I wanted one of 8 crystals of space group Amm2 that contain oxygen with a band gap of 2.30 eV, within 0.04 eV. The candidates were calculated one by one with TPSS in Quantum ESPRESSO. The atomic positions and cells were relaxed with PBE first, and the calculations here were run on those structures. Here are the candidates with their known mean atomic mass:

\begin{tabular}{lr}
\hline
candidate & mean atomic mass (u) \\
\hline
CsLiTa2O6 & 59.8 \\
Ba2HfTiO6 & 59.7 \\
BaTiO3 & 46.6 \\
BaSrTi2O6 & 41.7 \\
Ba2ZrTiO6 & 51.0 \\
BaSrZr2O6 & 50.3 \\
RbLiTa2O6 & 55.0 \\
CsNbO3 & 54.8 \\
\hline
\end{tabular}

For crystals of space group Amm2 that contain oxygen, earlier results suggest that those with a higher mean atomic mass mostly have a larger band gap too. That helps narrow down which candidate to try.

The first calculation is for BaSrZr2O6. It gives 3.41 eV. That's above the target. Next is BaSrTi2O6, whose mean atomic mass is lower at 41.7 u, and it gives 2.05 eV. That's too low, so next is a crystal with a higher mean atomic mass: BaTiO3, at 46.6 u. It gives 2.56 eV. After three runs, I have to report that the search came up empty. The results and the search rule both point to a mean atomic mass somewhere between 41.7 u and 46.6 u, and there's no untried candidate in that interval. BaSrTi2O6's value of 2.05 eV was the nearest we got.